For Si4Ge (R3m), the biaxial strain in the (10-10) plane giving a density of 2.926 g/cm³ (within 0.009 g/cm³) is determined by PBEsol calculations in VASP. The available settings are limited to -1, 0, +1 and +2 %.

A first run at +2 % gives 2.906 g/cm³. As the value is too low and stretching a crystal usually lowers its density, the next run uses +1 %. The result is 2.950 g/cm³. No available setting reaches the target of 2.926 g/cm³ within tolerance. The results for the neighbouring settings +1 % and +2 % bracket it, but neither is close enough. The closest is +2 %, with 2.906 g/cm³, and a straight line between the two results reaches the target at about +1.5 %.